We seek, among 12 films with (010) faces, one with an electron affinity of 4.6 eV (tolerance 0.1 eV). Candidates are calculated one by one with LAK in VASP. Before these calculations, the structures were relaxed with r2SCAN.

From earlier calculations, the band gaps of the candidates are as follows.

| candidate | crystal structure | film | band gap (eV) |
|---|---|---|---|
| AlIn2As3(010) | Imm2 | 18.9 Å | 1.4 |
| Ta2O5(010) | Cmmm | 6.6 Å | 2.6 |
| LiBO2(010) | P2_1/c | 8.7 Å | 5.9 |
| SiO2(010) | Cc | 13.1 Å | 2.3 |
| Cd4PbS5(010) | C2/m | 7.8 Å | 1.3 |
| Al2Ga3InSb6(010) | Cm | 6.6 Å | 0.3 |
| SnSiO4(010) | Cmmm | 9.7 Å | 2.1 |
| GaIn2Sb3(010) | Imm2 | 20.3 Å | 0.6 |
| ScAl5N6(010) | C2/m | 13.2 Å | 1.4 |
| PbF2(010) | Pnma | 7.7 Å | 4.9 |
| ZrHfO4(010) | Pmmn | 7.1 Å | 4.1 |
| Cd3Te2Se(010) | Imm2 | 6.7 Å | 1.9 |

In earlier results for films with (010) faces, the band gap and electron affinity mostly move in opposite directions, a larger band gap going with a smaller electron affinity. This shapes the choice.

1. Candidate 1 is LiBO2(010), with an electron affinity of 0.9 eV.
2. Too low, so GaIn2Sb3(010) is tried next, with its smaller band gap of 0.6 eV. Result: 4.0 eV.
3. Too low. We therefore take Al2Ga3InSb6(010), whose band gap is smaller (0.3 eV), and obtain 4.5 eV.

This crystal therefore meets the requirement, which ends the search.